## Formation energy across crystals of space group P2/c: search for a target value

Sought here is a crystal among 10 crystals of space group P2/c with a formation energy of -0.4687 eV/atom, within 0.1000 eV/atom. Values come from r2SCAN in VASP, one candidate at a time.

The table below lists the mean atomic mass of each candidate, which is already known.

| candidate | mean atomic mass (u) |
|---|---|
| ZrHfSi4 | 63.68 |
| GaInAg2O4 | 58.03 |
| SnSiO3 | 38.96 |
| SiGeSn2 | 84.53 |
| AgAuSn8 | 125.45 |
| GeSn | 95.67 |
| WGeO4 | 53.41 |
| Sc3InN4 | 38.21 |
| NiWS4 | 61.80 |
| TaFeO4 | 50.13 |

Earlier results for crystals of space group P2/c show that those with a higher mean atomic mass mostly have a higher formation energy. This guides the choice.

With SnSiO3 as the starting point, the result is -2.3127 eV/atom.

That is too low, so a crystal with a higher mean atomic mass is next: SiGeSn2, whose mean atomic mass is 84.53 u. It gives 0.1921 eV/atom.

Linear estimate: a mean atomic mass near 72.51 u. The closest remaining candidate is ZrHfSi4 at 63.68 u, which yields -0.4989 eV/atom.

That matches the target of -0.4687 eV/atom, so this is the crystal the search was looking for. Total: three runs.